# Search over the pressure for a target volume per atom in HgTe (zinc blende)

At which pressure does HgTe (zinc blende) attain a volume per atom of 35.969 Å³ (tolerance 0.200 Å³)? This is addressed with PBE calculations performed in VASP. Calculations are available only at the following settings: 0, 1, 2, 3 and 4 GPa.

Starting at 0 GPa, the calculation returns 36.863 Å³.
The result so far is too high. Given that pressure lowers the volume per atom, 2 GPa is chosen next and yields 35.021 Å³.
A linear fit to the two most recent results places the target near 1.0 GPa. At 1 GPa, the nearest setting available, the result is 35.871 Å³.
With this result inside the tolerance, the search concludes after three runs.